Which of the 15 crystals of space group Pmmm that contain gallium has a volume per atom of 17.05 Å³? A result within 0.40 Å³ is accepted, and the volume per atom is obtained for each candidate separately from PBEsol calculations in GPAW. The mean atomic mass of each candidate is already known and is listed below.

```
candidate    mean atomic mass (u)
Ta2AlGa                    114.65
ScTaGa2                     91.34
Al2GaInNi4                  59.16
Ga3In5                      97.91
Cr3GaB4                     33.62
Ti2AlGa                     48.11
ScZrGa2                     68.91
AlGaCu                      53.42
Ga3Pb5                     155.65
GaCdCu                      81.89
GaCdPd10As2                 99.73
ScNbGa2                     69.33
GaCu3                       65.09
GaInNi4Sn2                  82.09
ZnGaCu                      66.22
```

For crystals of space group Pmmm that contain gallium, earlier results indicate that the volume per atom is mostly larger where the mean atomic mass is higher. This trend is used in choosing the next candidate. The first candidate chosen is Ti2AlGa. Its volume per atom is calculated as 15.49 Å³. The value lies below the target. A candidate with a higher mean atomic mass is therefore needed, and Al2GaInNi4, with 59.16 u, is calculated, giving 12.61 Å³. The rule of thumb is not followed by Al2GaInNi4, whose result lies further from the target. Factors other than the mean atomic mass must therefore play a part, and the search is continued. As the result is too low, Ga3In5 is taken next, its mean atomic mass of 97.91 u being higher. The calculation gives 22.50 Å³. If the last two results are joined by a straight line, the target corresponds to a mean atomic mass of roughly 76.56 u. Among those not yet calculated, GaCdCu (81.89 u) is nearest, and the result is 17.72 Å³. As the result is too high, ScNbGa2 is taken next, its mean atomic mass of 69.33 u being lower. The calculation gives 16.86 Å³. The search is concluded here, as this crystal gives the required value.